Calculations with HSE06@PBE in GPAW are used to identify which of 14 crystals of space group Cm has a band gap of 1.9 eV, within 0.1 eV. The candidates are treated one at a time. Prior to these calculations, all structures were relaxed with PBEsol.

The table below lists the candidates together with their mean atomic masses, which are already known.

\begin{tabular}{lr}
\hline
candidate & mean atomic mass (u) \\
\hline
Al4In8SbAsP10 & 64 \\
AlGa2SbAs2 & 73 \\
Al3In2BN6 & 34 \\
MgZn3Hg2S6 & 68 \\
AlSbN2 & 44 \\
Hg3PbTe2Se2 & 153 \\
Mg6ZnCdO8 & 28 \\
ZnSiO3 & 28 \\
Al2GaIn3Sb6 & 100 \\
Y3Al5N8 & 32 \\
Mg6SbAs3 & 49 \\
Ga5InAs3P3 & 65 \\
AlIn2BN4 & 40 \\
In3AsP2 & 80 \\
\hline
\end{tabular}

Among crystals of space group Cm, a higher mean atomic mass has mostly gone with a smaller band gap in earlier results, and the search makes use of this. A first calculation for Al4In8SbAsP10 yields 1.4 eV. As the value falls short of the target, the next candidate is chosen with a lower mean atomic mass. This is AlSbN2 (44 u), which yields 1.9 eV. The search is complete, since this crystal meets the target, 1.9 eV.